Which of 13 crystals that contain tin has a minimum direct gap of 3.078 eV, within 0.200 eV? To answer this, the minimum direct gap is calculated with mBJ in VASP 6.6.1 for one candidate after another. Before these calculations, the structures were relaxed with r2SCAN. The table below lists the mean atomic mass of each candidate, which is already known.

```
candidate          mean atomic mass (u)
SnTe (rock salt)                  123.2
Ca4SnPbO8 (P2/m)                   43.9
Zn2SiSnO6 (R3)                     37.4
ZnSnO2 (I-42d)                     54.0
Ba2TiSnO6 (Fm-3m)                  53.7
Si2Sn (I-4m2)                      58.3
Ti3SnO8 (C2/m)                     32.5
Ba3Sn2 (P4_32_12)                 129.9
TiSn3S8 (R-3m)                     55.0
CaSn2PbO6 (Fm-3m)                  58.1
Sr2TiSnO6 (Pmm2)                   43.8
Si2SnO6 (C222)                     30.1
Si2GeSnO8 (P-1)                    31.3
```

For crystals that contain tin, earlier results indicate that the minimum direct gap is mostly smaller where the mean atomic mass is higher. The choice of candidates follows this trend. First, SnTe is calculated, giving 0.247 eV. The result is below the target. We therefore move to a crystal with a lower mean atomic mass, namely Si2Sn (58.3 u), which gives 0.884 eV. Since the value is too low, the next choice is Si2GeSnO8, with a lower mean atomic mass of 31.3 u. The result is 4.198 eV. A straight line through the last two results puts the target at a mean atomic mass of about 40.4 u. Of the candidates left, Zn2SiSnO6 comes nearest, at 37.4 u, and it gives 4.413 eV. With Zn2SiSnO6, the value moved away from the target despite the rule of thumb, so the mean atomic mass is not the whole story. The search carries on from here. Since the value is too high, the next choice is CaSn2PbO6, with a higher mean atomic mass of 58.1 u. The result is 3.042 eV. This is the crystal the search was looking for.